At which strain along [111] under uniaxial stress does the mean nearest-neighbour distance of MnGa4 (Im-3m) reach 2.4075 Å, within 0.0010 Å? This is determined here through SevenNet-0 calculations in SevenNet 0.13.0. Results can be obtained at -3, -1.5, 0, +1.5 and +3 %. Intermediate or additional settings are not available.

Starting at +3 %, the value obtained is 2.4299 Å. At this stage the result is too high. It is known that stretching a crystal usually moves its atoms apart. The search therefore moves to +1.5 %, where the value is 2.4279 Å. Moving further in the same direction, the next run is made at 0 %, with the result 2.4266 Å. The change was in the right direction but insufficient. Continuing to −3 % yields 2.4073 Å. This meets the target within the tolerance. The search concludes after four runs. By interpolation, a value of precisely 2.4075 Å corresponds to roughly −2.97 %.

The runs described above are collected in the table that follows, ordered as they were performed.

| strain (%) | mean nearest-neighbour distance (Å) |
|---|---|
| 3 | 2.4299 |
| 1.5 | 2.4279 |
| 0 | 2.4266 |
| −3 | 2.4073 |